Which of these 13 crystals that contain yttrium reaches an effective hole mass of 1.56 mₑ within 0.08 mₑ? Running them in turn with PBEsol in ABINIT. Below is the band gap for every candidate, taken from earlier calculations.

| candidate | structure | band gap (eV) |
|---|---|---|
| YNbSi2O8 | I-4 | 2.8 |
| Y2HfTiO7 | Cm | 4.3 |
| Y2VPO8 | I-4m2 | 3.1 |
| Y2SeO2 | I4/mmm | 2.1 |
| YAl3N4 | P-43m | 2.4 |
| YTaO4 | P-4m2 | 2.4 |
| LuYH6O6 | P-6 | 3.8 |
| YGaO3 | cubic perovskite | 2.8 |
| YScIn2N4 | R-3m | 1.9 |
| YScP2O8 | I-4m2 | 4.4 |
| Y4Hf3TiO14 | R-3m | 3.0 |
| YAsO4 | I4_1/a | 4.0 |
| Y3BiSe2O4 | Amm2 | 1.7 |

Earlier results on crystals that contain yttrium: band gap and effective hole mass mostly rise together. A larger band gap usually means a larger effective hole mass. This guides which candidate to try. YTaO4 first. Result: 1.37 mₑ. Too low a result points to a larger band gap, and YNbSi2O8, at 2.8 eV, is calculated next, yielding 1.51 mₑ. That matches the target of 1.56 mₑ. This is the crystal we looked for.